Which strain along [010] under uniaxial stress gives ScAl5N6 (C2/m) the wanted minimum direct gap?

The aim is a minimum direct gap of 3.036 eV for ScAl5N6 (C2/m), within 0.020 eV, by changing the strain along [010] under uniaxial stress. Each setting was calculated with PBEsol, using SIESTA. Keep in mind that we can only run the calculations at -2, -1, 0, +1 and +2 %, so the answer has to be one of those settings.

The first run, at 0 %, gives 3.138 eV. That lies above the target, and from one run there is no way to know the right direction. So I checked −1 %, and it gives 3.227 eV.

The last two points, joined by a straight line, hit the target at about +1.1 %. The nearest setting to that is +1 %, which comes out at 3.043 eV. This is close enough to the target of 3.036 eV, and the search ends after three runs.